The band gap of crystals that contain tin and the search for a match

Which of 14 crystals that contain tin has a band gap of 4.3 eV, within 0.2 eV? We calculate the band gap for one candidate at a time, with HSE06 in VASP. The structures themselves were not relaxed here. That was done before, with r2SCAN. The table below gives the mean atomic mass of each candidate, which is known in advance.

```
candidate    structure  mean atomic mass (u)
MgSnAs2           P3m1                    73
TiSnPb2O6         Pmm2                    68
ZnSnAs2           Amm2                    83
Zn2Sn2SbAs3         C2                    89
Sc2TiSnO7           Cm                    33
Mg3ZnSiSnO8        R3m                    30
Si2GeSnO8           Pm                    31
Hg2SnTe2Se       P-3m1                   142
MgCdSnO3          Pmm2                    51
SnO2          P4_2/nmc                    50
NiCu5Sn2          Pmm2                    77
HfPtSn2Se8        C2/m                   104
BaGa2SnO6       P4/mmm                    49
HfTi2SnO8         Imm2                    43
```

Earlier results for crystals that contain tin show a pattern. Those with a higher mean atomic mass mostly have a smaller band gap. This guides the choice of the next candidate.

First up is HfTi2SnO8, with a band gap of 3.4 eV. Too low. Mg3ZnSiSnO8 has a lower mean atomic mass, namely 30 u, so it comes next. It gives 4.2 eV. This crystal is the one that was sought, and the search stops.